This page tracks a search: what share of Pd replaced by Pt brings the bulk modulus of ScPdSb (half-Heusler) to 105 GPa, to within 1 GPa? The calculations use MACE-MPA-0 in MACE. Only 0, 25, 50, 75 and 100 % are available as settings for the runs.

Starting at 0 %, we obtain 96 GPa.

Our first run sits at an extreme setting, and its value comes out too low. Only settings on one side remain, so we try 25 % next, which gives 100 GPa.

A straight line through the last two points meets the target at roughly 56 %. At 50 %, the nearest setting, we get 104 GPa.

That is within the tolerance, so no further runs are needed.